The strain normal to the plane of GaInSbP (Pmm2) depends on the biaxial strain in the (100) plane. Target: 1.723 %, tolerance 0.200 %. Each run is a vdW-DF-cx calculation in SIESTA 5.4.2. We can run at -2.4, -1.2, +1.2 and +2.4 % and at no other setting.

First run, at +2.4 %: -1.381 %. Current result: too low. From physics, a crystal that is stretched in a plane usually gets thinner across it. So the search moves to +1.2 %. Result: -0.726 %.

A straight line through the last two runs reaches the target at about -3.3 %. The nearest available setting is -2.4 %. It gives 1.853 %. The result is close enough to 1.723 %. The search ends here, after three runs.